The pressure at which the mean nearest-neighbour distance of CuAg2Sn (Pmm2) equals 2.795 Å within 0.006 Å is sought. Calculations are carried out with PBE in SIESTA. The available settings are limited to 0, 5, 10, 15 and 20 GPa, and no runs are possible at other values.

A first calculation at 0 GPa yields 2.855 Å. The next setting is 5 GPa, since the value so far is too high and pressure usually brings the atoms closer together. The run with 5 GPa returns 2.821 Å. From a linear estimate based on the last two results, the target is expected near 8.8 GPa. The closest setting that can be used is 10 GPa, where 2.792 Å is obtained. The target is thereby met within the tolerance, so no further runs are made.

The table below lists each run described above, in the order of execution.

```
pressure (GPa)  mean nearest-neighbour distance (Å)
0                                             2.855
5                                             2.821
10                                            2.792
```